Which of the crystals that contain bismuth has the wanted formation energy

Using MACE-MPA-0 in MACE 0.3.16, I went through 9 crystals that contain bismuth one at a time to find one with a formation energy of -1.625 eV/atom, allowing 0.060 eV/atom. Earlier calculations had given the volume per atom for every candidate, listed below.

| candidate | structure | volume per atom (Å³) |
|---|---|---|
| AgAuSn6Bi2 | C2 | 27.5 |
| Mg2AgBiO4 | Pmc2_1 | 14.0 |
| Ca4Bi2O | I4/mmm | 27.4 |
| GeBi2Te4 | I-4m2 | 33.9 |
| PdPt3BiSb7 | R3 | 23.9 |
| AlGa5BiAs5 | P3m1 | 25.0 |
| AlBiO3 | C2/m | 13.1 |
| LiReBiSb | I4/mmm | 22.3 |
| AlInBiP | R3m | 29.5 |

Among crystals that contain bismuth, earlier results showed volume per atom and formation energy mostly rising together: a larger volume per atom usually meant a higher formation energy. This guided the choice.

My first pick was AlInBiP, with a result of -0.107 eV/atom. The result was above the target, so the next candidate needed a smaller volume per atom. I chose Mg2AgBiO4 (14.0 Å³), which gave -1.612 eV/atom. With this crystal inside the tolerance, the search was complete after two runs.